Using PBE in SIESTA, we calculate the volume per atom of 14 crystals that contain magnesium one after the other until one reaches 13.567 Å³ within 0.800 Å³.

For every candidate the mean atomic mass is already known. The table gives it.

| candidate | structure | mean atomic mass (u) |
|---|---|---|
| Ca2MgGe2Pb | P-4m2 | 76 |
| MgZn4Cd3O8 | P3m1 | 47 |
| MgZnO2 | P-6m2 | 30 |
| Sr2MgReS6 | Fm-3m | 58 |
| Mg2TlCd | F-43m | 91 |
| MgZn5Cd2Te8 | P3m1 | 100 |
| RbMgInP2 | P-4m2 | 57 |
| LiMg | P-6m2 | 16 |
| LaMg2TaO6 | C2/m | 46 |
| MgB2 | P6/mmm | 15 |
| Mg3PbS4 | Pm-3m | 51 |
| MgPt2 | cubic Laves | 138 |
| MgAl | WC type | 26 |
| LiMg10Pb | P-62m | 38 |

For crystals that contain magnesium, previous results indicate that mean atomic mass and volume per atom mostly rise together, so that a higher mean atomic mass points to a larger volume per atom. This serves as a guide in the search.

We begin with Sr2MgReS6, which gives 22.366 Å³.

We are above the target and move to MgB2, whose mean atomic mass of 15 u is lower. This gives 9.754 Å³.

Since the result falls short of the target, the next candidate has a higher mean atomic mass. We take MgZnO2 (30 u) and find 11.693 Å³.

A straight line through the last two results puts the target at a mean atomic mass of about 44 u. Among the remaining candidates, LaMg2TaO6 comes nearest (46 u), and it gives 13.872 Å³.

With this crystal the search reaches its goal. It takes four runs in all.